The question: which of 13 crystals that contain lanthanum has a maximum zone-centre phonon frequency without LO shift of 457.4 cm⁻¹, within 30.0 cm⁻¹? We calculate the maximum zone-centre phonon frequency without LO shift with PBEsol in the unnamed plane-wave code, one candidate at a time.

The table lists the volume per atom of each candidate, as known from earlier calculations.

```
candidate    structure  volume per atom (Å³)
LaIn2BiO6          R32                  13.9
Ca2LaTaO6         C2/m                  14.1
LaRu2As2        I4/mmm                  18.3
K2La2Si3O10     I4/mmm                  11.4
CaLa3As3S        P-6m2                  32.2
LaScAl2O6        I-42m                  10.1
KLaZnH6           P3m1                  10.8
LaCe2O3          P-3m1                  15.4
La2AlSi           Amm2                  26.3
LaMo2B2         I4/mmm                  15.1
La5Pb3C       P6_3/mcm                  29.7
SrLa3As3S        P-6m2                  32.9
LaLu2YO6        P4/mmm                  14.5
```

We can use a trend from earlier results. For crystals that contain lanthanum, the maximum zone-centre phonon frequency without LO shift is mostly lower where the volume per atom is larger.

The first candidate is KLaZnH6, and its maximum zone-centre phonon frequency without LO shift comes out as 1305.3 cm⁻¹. Too high, so we move to a larger volume per atom and try SrLa3As3S (32.9 Å³), which gives 261.3 cm⁻¹. A straight line through the last two results puts the target at a volume per atom of about 28.7 Å³. Of those left, La5Pb3C comes nearest (29.7 Å³), and it gives 447.4 cm⁻¹. This is the crystal we were looking for, found after three runs.